The goal is the biaxial strain in the (001) plane at which Si2GeN4 (Pm) has a band gap of 3.785 eV, to within 0.030 eV. Each run uses PBEsol in VASP. Runs are possible only at -1.5, 0, +1.5 and +3 %.

The first setting tried is 0 %. It yields 3.662 eV. That is too low. One run does not show which way to go, so we try +3 %. This gives 3.158 eV. The direction was wrong. We turn to -1.5 %, on the other side, which gives 3.794 eV. The target is 3.785 eV, and this result lies within the tolerance. We stop here. Between the runs, interpolation gives about -1.40 % for exactly 3.785 eV.

Here are all the runs, in the order they were done.

| strain (%) | band gap (eV) |
|---|---|
| 0 | 3.662 |
| 3 | 3.158 |
| -1.5 | 3.794 |